For Nb2WMo2 (Fmm2), the density should reach 12.79 g/cm³, give or take 0.10 g/cm³. The setting varied is the share of Mo replaced by Ta, and each run uses PET-OMat-S in UPET 0.3.1. Runs are available only at the following settings: 0, 25, 50, 75 and 100 %.

Starting at 25 %, the calculation gives 11.78 g/cm³. Since the result lies below the target and one run says nothing about the trend, a second run is made at 50 %. It yields 12.45 g/cm³. That moved in the right direction, though not far enough. The next run, at 100 %, gives 13.65 g/cm³. From a straight line through the two latest results, the target should be reached at roughly 64 %. At 75 %, the nearest setting available, the result is 13.05 g/cm³. The search ends without a match. Settings 50 % and 75 % are neighbours, and the target of 12.79 g/cm³ falls between their results, yet both miss the tolerance. The nearer one is 75 %, which gives 13.05 g/cm³. Drawing a straight line between the two results puts 12.79 g/cm³ at roughly 64 %.

The following table gathers every run described so far, listed in the order they were done.

| share replaced (%) | density (g/cm³) |
|---|---|
| 25 | 11.78 |
| 50 | 12.45 |
| 100 | 13.65 |
| 75 | 13.05 |